Locating the share of W replaced by Mo at which WO3 (ReO3 type) attains a prescribed lattice parameter c

We ask what share of W replaced by Mo brings the lattice parameter c of WO3 (ReO3 type) to 6.563 Å, allowing a deviation of 0.002 Å. The answer is sought through calculations with PBEsol in VASP 6.6.1. Only the settings 0, 33.3, 66.7 and 100 % are open to calculation, which means that the value in question has to be located within this fixed set.

Starting at 66.7 %, one obtains 6.573 Å. Being too high, this calls for a change of setting, but its direction cannot be told from one run. A second run at 0 % gives 6.595 Å.

Drawing a straight line through the last two points, one expects the target near 97 %. The run at 100 %, the nearest setting to this, yields 6.563 Å. The result falls within the tolerance of the target, and the search is complete after three runs.